At which pressure does the c-axis lattice thermal conductivity at 300 K of GaAlN2 (P4/mmm) reach 29 W/(m K), within 1 W/(m K)? This is answered here by calculations with PBEsol in VASP 6.6.1. For reference, the available settings are 0, 5, 10 and 20 GPa, and no others.

We begin at 0 GPa, which gives 22 W/(m K). Since the first run already used the outermost setting and fell short, only one side of the range is left to try. With 10 GPa, the value comes out at 35 W/(m K).

A linear estimate from the last two runs puts the target near 5.4 GPa. The closest setting that can be used is 5 GPa, and it gives 28 W/(m K). With this, the target of 29 W/(m K) is reached within the tolerance, and no further runs are needed.